For W2Mo2Se7S (Cm), the biaxial strain in the (100) plane giving an in-plane stress of −3.150 GPa, within 0.300 GPa, was sought. The runs used CHGNet 0.3.0+D3(BJ) in the chgnet package. Runs were available for -1.5, -0.75, +0.75 and +1.5 %, and only for these.

The search began at +0.75 %, which gave 1.742 GPa. −0.75 % was run next and gave −1.673 GPa. It lay on the side indicated by physics, since more stretching needs more tensile stress and the value so far had been too high.

From the last two runs, a linear estimate placed the target near −1.40 %. Since −1.5 % was the closest available setting, it was used, giving −3.150 GPa. With this the target of −3.150 GPa was met within the tolerance, and the search stopped.